GaAlN2 (P-4m2): shear strain between [110] and [001] needed for a given band gap

GaAlN2 (P-4m2), band gap. Want 2.79 eV, within 0.01 eV. Will scan shear strain between [110] and [001]. WC calculations in SIESTA. Settings are limited to 0, +1.5, +3 and +4.5 %. Other values cannot be run.

Initial setting 0 %. Got 2.81 eV. The value from the first run was too high. That run was already at an end of the available settings. So the search moves to the one side left. Next is +1.5 %, with 2.79 eV. Close enough to 2.79 eV. Search done after two runs.